## The basal-plane lattice thermal conductivity at 300 K of CdS (wurtzite) as the pressure is varied

In this exercise we ask at which pressure the basal-plane lattice thermal conductivity at 300 K of CdS (wurtzite) reaches 13.89 W/(m K), within 0.30 W/(m K). We answer the question with PBEsol calculations in Quantum ESPRESSO 7.5. You are limited to the settings 0, 1, 2 and 4 GPa, and no runs can be made at values in between.

The first calculation, at 2 GPa, yields 10.53 W/(m K). The result falls short of the target. To find out which way to move, we need a second run, at 1 GPa, and this one gives 12.32 W/(m K). If we draw a straight line through the two most recent results, it meets the target near 0.1 GPa. We therefore run at 0 GPa, the closest setting we can use, and get 13.88 W/(m K). The result is within the accepted tolerance, so we can stop.

For reference, all of these runs are collected in the following table in the order they were made.

| pressure (GPa) | basal-plane lattice thermal conductivity at 300 K (W/(m K)) |
|---|---|
| 2 | 10.53 |
| 1 | 12.32 |
| 0 | 13.88 |